We want to find, among 13 films that contain magnesium, one whose surface energy is 1.135 J/m² to within 0.060 J/m². Each candidate is calculated in turn with PBEsol in Quantum ESPRESSO. Earlier calculations give the mean nearest-neighbour distance for every candidate, as listed in the following table.

```
candidate	crystal structure	film	mean nearest-neighbour distance (Å)
SrMg2Bi2(11-20)	P-3m1	4.8 Å	2.97
MgHg2SeS2(11-20)	P3m1	4.2 Å	2.39
MgTiO3(0001)	R-3	13.9 Å	1.89
MgPbSeS(11-20)	R3m	4.0 Å	2.52
MgHgS2(110)	P4/mmm	8.0 Å	2.62
Mg4CdO5(010)	Immm	6.5 Å	2.13
MgSnO3(0001)	R-3	4.7 Å	1.94
SrMgO2(001)	Pnma	16.3 Å	2.11
MgGeN2(010)	Pna2_1	10.0 Å	1.88
MgTiIn2N4(11-20)	P-6m2	3.5 Å	1.97
MgZr2O5(001)	Cmcm	10.4 Å	1.97
MgAu(110)	CsCl type	4.6 Å	2.77
MgAlB4(100)	Immm	9.1 Å	1.92
```

Since earlier results for films that contain magnesium show that a larger mean nearest-neighbour distance mostly goes with a lower surface energy, this trend serves as a guide in the search. The first candidate is Mg4CdO5(010), and its surface energy comes out as 0.820 J/m². The result is too low. Following the rule of thumb, we pick MgTiIn2N4(11-20), which has a smaller mean nearest-neighbour distance of 1.97 Å, and obtain 1.446 J/m². A straight line through the last two results puts the target at a mean nearest-neighbour distance of about 2.05 Å. Of the remaining candidates, SrMgO2(001) comes nearest with 2.11 Å, and it gives 1.181 J/m². That settles the search: this crystal is the one that was looked for.